This section determines the share of N replaced by P at which BN (zinc blende) has a lattice parameter a of 3.90 Å, within 0.05 Å, using PBE in Quantum ESPRESSO. Runs are restricted to 0, 25, 50, 75 and 100 %, and no intermediate settings can be computed.

The first run, at 100 %, gives 4.55 Å. A value that is too high, from a first run at an extreme setting, leaves settings on one side only. Next in line was 75 %, which gave 4.34 Å. Drawing a straight line through the last two results puts the target near 23 %, so the next run is at 25 %. It gives 3.90 Å. Since the result falls within the tolerance of the target, the search ends.